9 crystals of space group P3_121. Looking for a band gap of 3.14 eV (within 0.20 eV). One calculation per candidate, PBE in the unnamed code. Below is the volume per atom for every candidate, taken from earlier calculations.

```
candidate  volume per atom (Å³)
SnO2                       18.5
Te                         35.1
TiO2                       20.1
GeO2                       14.4
CoPO4                      14.5
FePO4                      15.0
SiO2                       13.4
AlPO4                      13.7
GaPO4                      13.6
```

We pick using a trend seen before in crystals of space group P3_121. Those with a larger volume per atom mostly have a smaller band gap. The trend is not assumed beyond crystals of space group P3_121.

Started with CoPO4. Got 0.00 eV. Under target, so smaller volume per atom next. Candidate GaPO4, volume per atom 13.6 Å³. Result: 4.41 eV. The value is too high. With a larger volume per atom of 14.4 Å³, GeO2 is next and gives 3.22 eV. This crystal is the one we wanted. Search done after three runs.